In this part we want to find which of 11 crystals of space group Cm has a formation energy of −0.59 eV/atom, within 0.04 eV/atom. The formation energy is calculated for one candidate at a time with PET-OMat-S+D3(BJ) in UPET.

We start from the volumes per atom of the candidates, which were calculated before:

| candidate | volume per atom (Å³) |
|---|---|
| AlGa2In3Se4S2 | 25.92 |
| GaIn2Se2S | 26.82 |
| LaSc5GaN7 | 12.10 |
| Ga2AsP | 21.50 |
| In2Bi2Te3Se3 | 29.75 |
| AlGa2P3 | 20.20 |
| MgHgBr2Cl2 | 26.35 |
| Cd4Te3Se | 33.15 |
| ScZnCuSe3 | 23.38 |
| Sb4TeSe5 | 27.40 |
| Sc2Al2GaInN6 | 12.64 |

To pick candidates, we used a trend from earlier results for crystals of space group Cm. There, a larger volume per atom mostly comes with a higher formation energy. We started with GaIn2Se2S, which gives −0.53 eV/atom. This is too high, so next we tried a crystal with a smaller volume per atom: AlGa2In3Se4S2, whose volume per atom is 25.92 Å³. It gives −0.58 eV/atom. This crystal fits the target of −0.59 eV/atom, and the search ends after two runs.